The question is at which share of Ga replaced by B the lattice parameter a of GaP (zinc blende) comes to 5.0373 Å, within 0.0900 Å. It was answered by calculations with PET-MAD-S 1.6 using UPET 0.3.1. Only the values 0, 25, 75 and 100 % can be sampled in the calculations.

The first run, at 100 %, gave 4.5407 Å. Since the first run, at the outermost setting, gave too low a value, only one direction was left open. Accordingly, 75 % was examined next, and 4.7737 Å was obtained. By a linear estimate, the target is reached at about 47 %. The run at the nearest setting, 25 %, yielded 5.2194 Å. The search was concluded without success. Neighbouring settings 25 % and 75 % give results on either side of 5.0373 Å, but outside the tolerance. A linear estimate puts the target at roughly 45 %, while the best available result is 5.2194 Å, for 25 %.